On the biaxial strain in the (001) plane required for a prescribed density of HfO2 (P2_1/c)

We determine the biaxial strain in the (001) plane at which the density of HfO2 (P2_1/c) reaches 9.818 g/cm³ to within 0.030 g/cm³, using PET-OMat-S calculations performed with UPET. The set of settings at which runs were possible comprises 0, +1.5, +3 and +4.5 % and no others.

An initial calculation at +3 % yields 9.648 g/cm³. The current value is too low. As stretching a crystal usually lowers its density, the appropriate next setting is +1.5 %, for which the calculation returned 9.820 g/cm³. With this result inside the tolerance, the search is complete after two runs in total. An interpolation between the calculated points places exactly 9.818 g/cm³ at about +1.52 %.